Finding a crystal with a target density of states near the Fermi level among crystals of space group Pm that contain bismuth

Among 11 crystals of space group Pm that contain bismuth, we look for a density of states near the Fermi level of 0.90 states/eV per atom within 0.02 states/eV per atom, calculating one candidate after another with PBEsol in GPAW 26.7.0.

The following table gives the known mean atomic mass for all candidates.

```
candidate    mean atomic mass (u)
CrMoBiSb3                  120.37
VMnBi2Br2                  113.94
NiCu4AgBi2                 104.84
CuAg5Bi2                   127.61
Cr3GaFe3Bi                  75.28
CuSnBi2                    150.05
Cr2BiSb3                   113.04
InAg7AuBi                  127.59
In4Ag3Bi                   123.98
InNi3Cu3Bi                  86.31
Ga2Tl2Bi3Sb                162.11
```

Among crystals of space group Pm that contain bismuth, a higher mean atomic mass has mostly gone with a lower density of states near the Fermi level in earlier results, and the search uses this as a guide.

First, CuSnBi2: the result is 0.52 states/eV per atom. To raise the value, the next candidate has a lower mean atomic mass. This is NiCu4AgBi2 at 104.84 u, giving 0.40 states/eV per atom. Against the rule of thumb, NiCu4AgBi2 took the value further from the target. The mean atomic mass alone does not decide the outcome, and we go on. To raise the value, the next candidate has a lower mean atomic mass. This is Cr3GaFe3Bi at 75.28 u, giving 0.89 states/eV per atom. That meets the target of 0.90 states/eV per atom within the tolerance. The search ends here, after three runs.